Which of 8 crystals of the WC type that contain aluminium has a Fermi velocity of 5.223 ×10⁵ m/s, within 0.300 ×10⁵ m/s? We calculate Fermi velocity for one candidate at a time, at the r2SCAN level with VASP 6.6.1. The table below lists the mean nearest-neighbour distance of each candidate, known from earlier calculations.

```
candidate,mean nearest-neighbour distance (Å)
TaAl,2.86
AlP,2.55
AlNi,2.46
BeAl,2.55
AlCu,2.57
HfAl,2.98
AlW,2.76
NbAl,2.87
```

Guided by earlier results for crystals of the WC type that contain aluminium, in which a larger mean nearest-neighbour distance mostly accompanies a lower Fermi velocity, the search picks candidates accordingly.

For TaAl, the first candidate, the calculated Fermi velocity is 6.196 ×10⁵ m/s.

Next is NbAl, whose mean nearest-neighbour distance of 2.87 Å is larger. Its result is 5.330 ×10⁵ m/s.

With this, the crystal sought is found after two runs.